In this exercise, the substitution energy of 11 point defects in crystals that contain indium is calculated candidate by candidate with LDA in the unnamed plane-wave code, until one is found at 6.2 eV within 0.2 eV.

The table below lists the distance to the site's neighbours of the candidates, as obtained in earlier calculations.

\begin{tabular}{lrrr}
\hline
candidate & crystal structure & defect & mean distance to neighbours (Å) \\
\hline
InN & wurtzite & Pb-doped, cell of 36 atoms & 2.200 \\
Nb3In & Pm-3n & Pb-doped, cell of 32 atoms & 2.943 \\
AlGaInAs3 & Cm & Mg-doped, cell of 36 atoms & 2.535 \\
Ga2InN3 & P3m1 & Pb-doped, cell of 36 atoms & 2.162 \\
InGaZnO4 & R3m & Cd-doped, cell of 28 atoms & 2.105 \\
GaInAs2 & P3m1 & Cd-doped, cell of 32 atoms & 2.542 \\
ScAlGaInO6 & R3 & Zn-doped, cell of 40 atoms & 2.040 \\
GaIn3SbP3 & R3m & Sn-doped, cell of 32 atoms & 2.628 \\
Sc2InN3 & P-3m1 & Mg-doped, +3\% biaxial strain in the (0001) plane, cell of 24 atoms & 2.303 \\
Al2InBSb4 & R3m & Si-doped, cell of 32 atoms & 2.734 \\
GaInSbAs & R3m & Ge-doped, cell of 28 atoms & 2.628 \\
\hline
\end{tabular}

For point defects in crystals that contain indium, earlier results indicate that the substitution energy is mostly lower where the distance to the site's neighbours is larger. The choice of candidate is guided accordingly.

The first candidate is Pb-doped InN. Its substitution energy comes out as 1.8 eV.

Since the value is too low, the next candidate should have a smaller distance to the site's neighbours. We choose Zn-doped ScAlGaInO6 (2.040 Å), which gives 6.2 eV.

This meets the requirement, and the search is complete after two runs.